Search over biaxial strain in the (0001) plane for a target volume per atom in AlGaInSb3 (P3m1)

For AlGaInSb3 (P3m1), we look for the biaxial strain in the (0001) plane that gives a volume per atom of 29.0 Å³ within 0.1 Å³, using PBEsol calculations in GPAW 26.7.0. Runs are possible only at -3.6, -2.4, -1.2 and 0 %, and the search therefore stays within this set.

We start at 0 % and obtain 30.6 Å³.

So far the value is too high. We know that stretching a crystal usually gives it more volume. The next run therefore uses -2.4 % and returns 29.5 Å³.

Drawing a straight line through the last two results, we expect the target at about -3.5 %. The run at -3.6 %, the nearest setting, yields 29.0 Å³.

This is close enough to the target of 29.0 Å³, and the protocol ends after three runs.